Selection of a crystal by mean nearest-neighbour distance from crystals of space group P3m1

Calculations with LAK in VASP were made for one candidate after another, to find among 14 crystals of space group P3m1 one with a mean nearest-neighbour distance of 1.811 Å within 0.030 Å.

The table below gave the known mean atomic mass of each candidate.

```
candidate,mean atomic mass (u)
GeSnC4,40
ScBN2,21
GaAl3N4,26
CsKSn2P2,79
InB2PN2,33
ZnSiN2,30
LiAlO2,16
HfTi4VN6,42
Si3Ge,39
Si2Pb,88
TaWC,126
GaAlN2,31
ZnCd3Se2S2,78
Al3AsN2,31
```

In earlier results for crystals of space group P3m1, those with a higher mean atomic mass had mostly shown a larger mean nearest-neighbour distance. The candidates were selected on this basis. The search started with CsKSn2P2, for which the result was 2.913 Å. A result that high called for a lower mean atomic mass. The next candidate, LiAlO2, with a mean atomic mass of 16 u, gave 1.772 Å. Following a straight line through the two latest results, the target lay at a mean atomic mass of about 18 u. ScBN2, at 21 u, was the nearest of those left and gave 1.703 Å. The result for ScBN2 moved away from the target, against the rule of thumb, so the mean atomic mass was not all that counted. The search went on. A result that low called for a higher mean atomic mass. The next candidate, ZnSiN2, with a mean atomic mass of 30 u, gave 1.783 Å. With this result, the crystal that had been sought was found after four runs.